A wanted density for Sr2HfTiO6 (P4/mmm) by adjusting the pressure

Sought: the pressure that brings the density of Sr2HfTiO6 (P4/mmm) to 6.40 g/cm³, within 0.02 g/cm³. Each run uses PBEsol in GPAW. Only the settings 0, 4, 8 and 12 GPa are available for calculation, and no values in between can be run.

Starting at 4 GPa, the result is 6.55 g/cm³. It is known that pressure raises the density. Because the current value is too high, the next run used 0 GPa and obtained 6.41 g/cm³. This is within the tolerance. The search is complete after two runs.